### Target density for MgSnS2 (P4/nmm): a scan over pressure

This search looks for the pressure that brings the density of MgSnS2 (P4/nmm) to 4.082 g/cm³. A deviation of up to 0.040 g/cm³ is accepted. All runs use r2SCAN+rVV10 in VASP. Only the settings 0, 2, 4 and 6 GPa were available for the runs.

The first run, at 0 GPa, gives 3.322 g/cm³. The result so far is too low. It is known that pressure raises the density. The next run therefore uses 4 GPa. It gives 3.886 g/cm³. Fitting a straight line to the last two runs points to about 5.4 GPa. We take 6 GPa as the nearest option. The result is 4.100 g/cm³. The result is within the tolerance. No further runs are needed.